## Al5CuMo2 (P4/mmm): lattice parameter a against share of Al replaced by Hg

For Al5CuMo2 (P4/mmm), the lattice parameter a depends on the share of Al replaced by Hg. Using PET-OMat-S in UPET 0.3.1, we search for the share of Al replaced by Hg that gives 3.776 Å, within 0.001 Å. Consider only 0, 5, 10 and 20 %, since runs at any other setting are not possible here.

A first calculation at 20 % gives 3.798 Å. At the outermost setting the value is too high. The remaining candidates all lie on one side, and the next is 5 %. This run gives 3.785 Å. The last step went the right way but not far enough. The next run is at 0 %, further on, and gives 3.777 Å. This meets the target of 3.776 Å within the tolerance. The search ends after three runs.

The runs described above are listed below in the order in which they were made.

| share replaced (%) | a (Å) |
|---|---|
| 20 | 3.798 |
| 5 | 3.785 |
| 0 | 3.777 |